Our task is to find, among 10 crystals of two elements, a crystal whose minimum direct gap equals 0.7 eV within 0.1 eV. Calculations with PBEsol+SOC in GPAW 26.7.0 are carried out for one candidate at a time. The crystal structures used here had previously been relaxed with PBEsol. We have at our disposal the mean atomic mass of each candidate, listed in the table below.

<table>
<tr><th>candidate</th><th>structure</th><th>mean atomic mass (u)</th></tr>
<tr><td>GaP</td><td>wurtzite</td><td>50.35</td></tr>
<tr><td>SnS</td><td>Pnma</td><td>75.38</td></tr>
<tr><td>ZrO2</td><td>rutile</td><td>41.07</td></tr>
<tr><td>BaTe3</td><td>P-42_1m</td><td>130.03</td></tr>
<tr><td>MgS</td><td>rock salt</td><td>28.18</td></tr>
<tr><td>MgF2</td><td>fluorite</td><td>20.77</td></tr>
<tr><td>GeS2</td><td>I-42d</td><td>45.58</td></tr>
<tr><td>ZnO</td><td>P6_3/mmc</td><td>40.69</td></tr>
<tr><td>MgTe</td><td>wurtzite</td><td>75.95</td></tr>
<tr><td>CdF2</td><td>fluorite</td><td>50.14</td></tr>
</table>

For crystals of two elements, earlier results indicate that the minimum direct gap is mostly smaller where the mean atomic mass is higher. The choice of candidate is guided accordingly.

For CdF2, the first candidate, the minimum direct gap is found to be 3.3 eV. This is too high, so a crystal with a higher mean atomic mass is taken next: MgTe, with a mean atomic mass of 75.95 u. It gives 2.1 eV. The value lies above the target, which points to a crystal with a higher mean atomic mass. For BaTe3, with 130.03 u, the result is 0.7 eV. The value is within the tolerance of the target, and this crystal is the one sought.